# Looking through crystals of space group Pm for a given density

Out of 11 crystals of space group Pm, we look for one with a density of 4.0 g/cm³, within 0.3 g/cm³, and compute the density one candidate at a time with PBE in the unnamed code. We already know the mean atomic mass of every candidate, so we list it here:

| candidate | mean atomic mass (u) |
|---|---|
| Ni3Pt5Si6Ge2 | 91.6 |
| Pd2Pt2Si3Ge | 95.0 |
| Co3PdSiGe | 64.0 |
| In6SbAs5 | 98.8 |
| Mg3ZnSn2O8 | 36.0 |
| TiTaPd2Si4 | 69.2 |
| TaCo3Ru3Mo | 94.6 |
| Si7Ge | 33.7 |
| Ti4NiPt3Si8 | 66.3 |
| AlGa2As2N | 55.0 |
| MgZn3Sn2O8 | 41.8 |

Here the mean atomic mass helps us. For crystals of space group Pm, earlier results show that a higher mean atomic mass mostly means a higher density, so we pick candidates accordingly.

1. We try Co3PdSiGe first and find 8.7 g/cm³.
2. Too high. We move to a lower mean atomic mass and take Si7Ge, whose mean atomic mass is 33.7 u. It gives 2.7 g/cm³.
3. If we draw a straight line through the last two points, the target sits near a mean atomic mass of 40.3 u. The closest remaining candidate is MgZn3Sn2O8, at 41.8 u, and it gives 5.8 g/cm³.
4. A straight line through the last two results aims at a mean atomic mass near 37.1 u. So we run Mg3ZnSn2O8, whose mean atomic mass of 36.0 u is the closest left, and get 5.2 g/cm³.

We stop the search at this point. Every result so far, read together with the search rule, points to a mean atomic mass from 33.7 u to 36.0 u. None of the remaining candidates sits in that interval. Of everything we computed, Mg3ZnSn2O8 comes closest with 5.2 g/cm³.